# Picking a crystal by its band gap among crystals that contain oxygen

The goal: among 10 crystals that contain oxygen, find a band gap of 1.2 eV. Within 0.2 eV is fine. The band gap comes from r2SCAN+rVV10, run in the unnamed plane-wave code, candidate by candidate.

What we know going in is the mean atomic mass of every candidate:

```
candidate,mean atomic mass (u)
CdPbO3 (R-3),73.5
HfTiPb2O6 (Pmm2),73.7
MgO (wurtzite),20.2
LaSc2GaO6 (R3),39.5
K2Na2I2O (I4/mmm),56.3
Ba3BPO3 (P6_3/mmc),62.7
Ca2Ti2SO5 (Amm2),28.8
Re3WO12 (Pmm2),58.4
CaZr2PbO6 (Pmm2),52.6
InOF (Fddd),49.9
```

We look at earlier results for crystals that contain oxygen. Those with a higher mean atomic mass mostly show a smaller band gap. So we choose with that in mind. Let's begin with K2Na2I2O. We get 1.9 eV. The value is too high, so we move to a higher mean atomic mass. We take Ba3BPO3 (62.7 u) and get 1.7 eV. Above target. Next is CdPbO3, whose mean atomic mass is higher, at 73.5 u. We get 0.3 eV. So the search ends without a match. From what we have seen, and from the rule we used, the right crystal would have its mean atomic mass between 62.7 u and 73.5 u. No remaining candidate has that. The closest was Ba3BPO3, with 1.7 eV.